### Finding the share of Si replaced by Ge that gives Si (diamond) a target mean nearest-neighbour distance

The goal is the share of Si replaced by Ge that brings the mean nearest-neighbour distance of Si (diamond) to 2.3712 Å, within 0.0060 Å. We calculate with SevenNet-l3i5 in SevenNet 0.13.0. For this question, the data set offers runs at 0, 25, 50, 75 and 100 % and nowhere else.

At 25 %, the first calculation yields 2.3849 Å. Since the value is too high and one run gives no direction, the next run goes to 75 %. It returns 2.4406 Å. The direction is wrong. A run on the opposite side, at 0 %, gives 2.3672 Å. The target, 2.3712 Å, is reached within the tolerance, and the search stops.